### Searching crystals that contain tantalum for a target density

Using Quantum ESPRESSO with PBEsol, density is calculated candidate by candidate to find which of 14 crystals that contain tantalum reaches 5.2 g/cm³ within 0.3 g/cm³.

The table below lists the known mean atomic mass of every candidate.

| candidate | structure | mean atomic mass (u) |
|---|---|---|
| TaBO4 | I4_1/amd | 42.63 |
| TaCrN2 | P4/mmm | 65.24 |
| HfTa3Al2C2 | P3m1 | 99.92 |
| ScTaO4 | P-1 | 48.32 |
| Ta2AsP | Pc | 116.95 |
| Ba2ZrTaO6 | P4/mmm | 64.28 |
| TaVO5 | Pmc2_1 | 44.56 |
| TaNbMo2 | Cmmm | 116.44 |
| TaRuP2 | Pmm2 | 85.99 |
| TaNbN2 | P-3m1 | 75.47 |
| TaCu3S4 | I-42m | 62.48 |
| TaNbAl2O8 | Cm | 37.98 |
| TaNbGe2 | R-3m | 104.78 |
| TaAl2Ni | I-4m2 | 73.40 |

Within crystals that contain tantalum, previous results link a higher mean atomic mass mostly to a higher density. The next candidate is chosen with this in mind. The calculation for HfTa3Al2C2 comes first and returns 11.4 g/cm³. A lower mean atomic mass is needed, and TaNbAl2O8 (37.98 u) is calculated next, returning 5.4 g/cm³. With this, the crystal sought is found after two runs.